**Finding the biaxial strain in the (001) plane that gives BaSrTi2O6 (Fm-3m) a chosen volume per atom**

The aim is to find the biaxial strain in the (001) plane at which the volume per atom of BaSrTi2O6 (Fm-3m) reaches 12.900 Å³, within 0.040 Å³. Calculations with MACE-MPA-0 in MACE 0.3.16 answer this. Only the settings -2.4, -1.2, 0, +1.2 and +2.4 % are accessible in the calculations.

A first calculation is made at 0 %. It yields 12.699 Å³. The value obtained so far was too low. It is known that stretching a crystal usually gives it more volume. The next run therefore used +1.2 %, on the side this points to. It gave 12.894 Å³. The search is complete after two runs. At +1.2 %, the value is 12.894 Å³.